**Volume per atom of Lu2Si2O7 (C2/m) as a function of strain along [100] under uniaxial stress**

The volume per atom of Lu2Si2O7 (C2/m) was to be brought to 12.56 Å³, within 0.01 Å³, by choice of the strain along [100] under uniaxial stress. The runs used PBEsol in GPAW 26.7.0. The set of settings was fixed in advance at -2.4, -1.2, 0, +1.2 and +2.4 %, so runs could be made at these values only.

A first run at 0 % gave 12.61 Å³. The result up to this point was too high, and stretching a crystal usually gives it more volume. The search therefore went on with −2.4 %, which gave 12.52 Å³.

The last two runs, joined by a straight line, met the target near −1.3 %. The next run used −1.2 %, as near as was available, and gave 12.56 Å³. This was close enough to 12.56 Å³, and the search was closed after three runs.